Target: a volume per atom of 30.801 Å³ for Si3Ge (R3m), within 0.400 Å³. The setting to vary is the share of Si replaced by Sn. All runs use PET-OMAD-S in UPET 0.3.1. Only 0, 16.7, 50, 83.3 and 100 % can be used. Other settings are not available for runs.

The first run is at 50 %. It gives 25.850 Å³. The value is below the target. One run does not show which way to go. So a second run is made at 100 %, giving 31.678 Å³. Between 50 % and 100 %, the value passes the target. The run at 83.3 % splits that range. It yields 29.616 Å³. Settings 83.3 % and 100 % are adjacent. One result lies above 30.801 Å³ and the other below. Neither falls within the tolerance. The search stops here. The nearest result is 31.678 Å³, from 100 %. A straight-line estimate for the target is about 93 %.